I wanted to find the strain along [0001] under uniaxial stress at which the density of ZnCdSeS (P3m1) reaches 5.048 g/cm³, within 0.004 g/cm³, using Stillinger-Weber calculations in LAMMPS. I can only run calculations at the following settings: 0, +1.2, +2.4 and +3.6 %.

The first run, at 0 %, gave 5.081 g/cm³. So far the result is too high. It is known that stretching a crystal usually lowers its density. On that basis I continued with +1.2 %, which gave 5.050 g/cm³. The result lies within the tolerance of the target, so no further runs are needed.